## Target volume per atom: a search among crystals of four elements

Goal: find among 12 crystals of four elements one with a volume per atom of 12.7 Å³ within 0.6 Å³. Candidates are calculated one after another using PET-MAD-S 1.6+D3(BJ) in UPET 0.3.1.

Each candidate's mean atomic mass is known in advance:

| candidate | mean atomic mass (u) |
|---|---|
| Cs2TaNbS6 (Fm-3m) | 73 |
| Al2GaBN4 (I-42m) | 24 |
| Al3GaInAs5 (Pm) | 64 |
| Al3InB2N6 (P1) | 25 |
| W2TeSe2S (P3m1) | 114 |
| GaInAsP (Pmm2) | 73 |
| In3SbSe4S2 (Cm) | 85 |
| Li2AgPSe4 (I-42m) | 59 |
| Y2Sc3Al2N7 (R3m) | 33 |
| HfSi4GeN8 (Pm) | 34 |
| Al8Te3Se3S2 (Pm) | 56 |
| ScAg2AsS4 (P2/m) | 58 |

The search relies on earlier results for crystals of four elements. In these, the volume per atom is mostly larger where the mean atomic mass is higher.

First: Al8Te3Se3S2. Result: 26.6 Å³. Too high. So the next pick has a lower mean atomic mass. Al2GaBN4, with 24 u, gives 9.2 Å³. A straight line through the last two results puts the target at a mean atomic mass of about 30 u. Y2Sc3Al2N7 comes nearest among those left, at 33 u. It gives 11.2 Å³. The two latest results on a straight line point to a mean atomic mass near 40 u. Of the remaining crystals, HfSi4GeN8 is closest, with 34 u. It gives 11.6 Å³. Search ended without a match. From the results so far and the search rule, the wanted crystal should have a mean atomic mass between 34 u and 56 u. No untried candidate has a mean atomic mass in that range. Closest result: HfSi4GeN8, at 11.6 Å³.